**A target Young's modulus among crystals of space group C2 that contain carbon**

Calculations with PET-OMAD-S in UPET are made one candidate at a time, to find which of 9 crystals of space group C2 that contain carbon has a Young's modulus of 86.0 GPa, within 10.0 GPa. For every candidate, the volume per atom is known from previous calculations:

| candidate | volume per atom (Å³) |
|---|---|
| Ge4Sn5PbC2 | 24.271 |
| Ti3MoSi2C6 | 12.013 |
| NbW2CN2 | 10.338 |
| TaNbC2 | 10.988 |
| Zr2HfCN2 | 11.952 |
| Ge4SnPb5C2 | 26.249 |
| Si6GeSn4C | 22.397 |
| Si8Ge2SnC | 19.360 |
| Si3GeSnC3 | 13.756 |

Among crystals of space group C2 that contain carbon, a larger volume per atom has mostly gone together with a lower Young's modulus in earlier results, and that pattern guides the search. The first candidate is Ge4SnPb5C2, and its Young's modulus comes out as 50.9 GPa. Below the target, then. Next in line is Si6GeSn4C, chosen for its smaller volume per atom of 22.397 Å³, and it gives 90.9 GPa. The search stops at Si6GeSn4C, whose value of 90.9 GPa meets the target.